# Search among sheets that contain antimony for a target energy above the bulk

Among 11 sheets that contain antimony, the search looks for an energy above the bulk of 0.420 J/m², allowing 0.005 J/m². Each candidate is calculated separately with LDA in CP2K.

Earlier calculations give the mean nearest-neighbour distance of each candidate:

| candidate | form | mean nearest-neighbour distance (Å) |
|---|---|---|
| BiSbTe3 | 3 layers | 3.044 |
| PbSb2Te4 | single layer | 3.047 |
| Ge2Sb4Te7Se | single layer | 2.895 |
| ScSbTeSe2 | 3 layers | 2.771 |
| BiSbTe2S | single layer | 2.909 |
| BiSb3Te3S3 | 2 layers | 2.840 |
| Sb2As2Te3Se3 | single layer | 2.614 |
| GeSb2Te4 | 2 layers | 2.949 |
| SnSb2Te4 | single layer | 3.022 |
| BiSbN2F2 | 2 layers | 2.089 |
| Sn2BiSb3Te8 | 2 layers | 3.027 |

Previous results on sheets that contain antimony indicate that the energy above the bulk is mostly lower when the mean nearest-neighbour distance is larger. This trend directs the search. The search starts with Sn2BiSb3Te8, which gives 0.261 J/m². Since the value is below the target, the search moves to a smaller mean nearest-neighbour distance. BiSbN2F2, at 2.089 Å, yields 0.421 J/m². The crystal meets the criterion, so no further candidate is needed. Total: two runs.